Among 13 crystals of space group Pm-3m, we look for an effective electron mass of 0.14 mₑ, with a tolerance of 0.02 mₑ. The effective electron mass is calculated with WC in FLEUR, one crystal after another. We took the structures as relaxed with PBEsol and did not relax them again.

Earlier calculations give the band gap for every candidate, as listed here.

| candidate | band gap (eV) |
|---|---|
| Ba3PbSe4 | 1.54 |
| SnPb3F8 | 3.49 |
| Na8SeS3 | 2.31 |
| Cs4ClF3 | 5.05 |
| Sn3PbF8 | 3.19 |
| SrPb3Te4 | 0.79 |
| Cs3KF4 | 5.28 |
| Mg3ZnO4 | 2.24 |
| Cs4HF3 | 2.74 |
| Na8Se3S | 2.09 |
| BaPb3Se4 | 0.44 |
| Ca3BiCl3 | 1.65 |
| Rb4I3F | 3.57 |

For crystals of space group Pm-3m, earlier results suggest that the band gap and the effective electron mass tend to rise together. That helps in choosing which candidate to try. The search begins with Cs3KF4. Its calculated effective electron mass is 0.45 mₑ. We need a lower value, so we choose Cs4HF3 with its smaller band gap of 2.74 eV. It gives 0.64 mₑ. With Cs4HF3, we moved away from the target, which the rule of thumb did not predict. The band gap alone does not decide the outcome. The search continues. Since the value is too high, we move to BaPb3Se4, which has a smaller band gap (0.44 eV). The result is 0.12 mₑ. This crystal is the one we were looking for.